The question here concerns Mn3Sn (P6_3/mmc): for what pressure is its density equal to 8.492 g/cm³, within 0.020 g/cm³? I address it with rVV10, as implemented in the unnamed code. Calculations are available only at the following settings: 0, 2, 4 and 6 GPa.

The first run, at 0 GPa, gives 8.396 g/cm³.
The search has so far produced a value that is too low. As pressure raises the density, the setting to try next is 2 GPa. Its result is 8.504 g/cm³.
With this result inside the tolerance, no further runs are needed. The search took two runs.